The strain along [0001] under uniaxial stress that gives Ca2NCl (R-3m) a chosen volume per atom

At which strain along [0001] under uniaxial stress does the volume per atom of Ca2NCl (R-3m) reach 18.47 Å³? A deviation of 0.02 Å³ is allowed. The runs use PBE+D3(BJ) in SIESTA. The settings at which a calculation may be performed are restricted to -3, -2, -1 and 0 %.

The first run is at 0 %. It gives 18.59 Å³.

So far the result was too high. It is known that stretching a crystal usually gives it more volume. That pointed to −2 % as the next setting. The run gave 18.37 Å³.

A linear estimate from the last two runs points to about −1.1 %. The run at −1 % is the nearest possible. Its value is 18.48 Å³.

This result is within the tolerance. In total the search used three runs.

Below is a summary of all runs. They follow the order in which they were carried out.

| strain (%) | volume per atom (Å³) |
|---|---|
| 0 | 18.59 |
| −2 | 18.37 |
| −1 | 18.48 |